Using PET-MAD-S 1.6 in UPET 0.3.1, we calculate the longitudinal speed of sound of 14 crystals that contain tantalum one by one until a value of 7.060 km/s, within 0.100 km/s, turns up. We start from the volume per atom of each candidate, known from earlier calculations:

| candidate | structure | volume per atom (Å³) |
|---|---|---|
| Ta2N | P-31m | 13.345 |
| TaVN2 | Pmm2 | 9.795 |
| TaW2Mo2 | Cm | 16.211 |
| Ti2TaGe6 | C222 | 15.802 |
| TaWGe | P3m1 | 16.969 |
| TaNb2P3 | Cm | 15.895 |
| TaNbC2 | P2/m | 11.214 |
| TaWSiC | P3m1 | 13.070 |
| ScTaH2 | Pmmm | 11.293 |
| Ta2VN3 | R32 | 10.166 |
| Ta3WC2 | P3m1 | 13.438 |
| Hf3TaSiC | Aem2 | 15.989 |
| TaMo2 | P-3m1 | 16.417 |
| Ti2Ta2VC5 | R-3m | 10.314 |

For crystals that contain tantalum, earlier results show that the longitudinal speed of sound is mostly lower where the volume per atom is larger. We let this guide the search.

1. For TaNbC2, the first crystal calculated, the longitudinal speed of sound is 6.086 km/s.
2. Because the result is too low, TaVN2 is calculated next. Its volume per atom of 9.795 Å³ is smaller, and it yields 7.475 km/s.
3. From the last two results, a linear estimate places the target at a volume per atom of about 10.219 Å³. Among the candidates left, Ta2VN3 with 10.166 Å³ is nearest. It gives 7.110 km/s.

This crystal meets the target, and the search ends after three runs.